Among 15 crystals of three elements, a crystal is sought with an effective hole mass of 0.607 mₑ, within a tolerance of 0.100 mₑ. The effective hole mass of each candidate is calculated in turn with r2SCAN, using VASP 6.6.1.

Previous calculations supply the following values of the band gap for the candidates.

```
candidate,structure,band gap (eV)
Mg6ZnO7,I4/mmm,3.6
Sc2AlN3,Immm,0.9
CaTiN2,I-42d,3.0
NbGaO4,P2_1/c,2.3
HfSnO4,Pmma,3.5
MgCdTe2,R3m,1.8
In5BN6,P31m,0.4
Ca2ZnAs2,I4/mmm,0.5
AlGa3P4,P3m1,1.8
Al2GaP3,Imm2,1.9
CsInS2,R-3m,2.4
YGaAs2,P-4m2,0.3
Na3AsS4,I-42m,2.7
Al3B4N7,R3m,3.7
V2Si2O7,Fd-3m,1.5
```

Earlier results for crystals of three elements show that those with a larger band gap mostly have a larger effective hole mass, and this guides the choice of candidates.

The first calculation, for Mg6ZnO7, gives an effective hole mass of 0.840 mₑ. The result lies above the target. A candidate with a smaller band gap is therefore selected, namely HfSnO4, at 3.5 eV, and its calculation yields 3.940 mₑ. With HfSnO4, the result moves away from the target, in contrast to what the rule of thumb suggests. Since the band gap is clearly not decisive by itself, the search is continued. Being too high, this value points to a crystal with a smaller band gap. YGaAs2, with 0.3 eV, is calculated next and gives 0.645 mₑ. Accordingly, this is the crystal that was looked for, and no further candidates need be examined.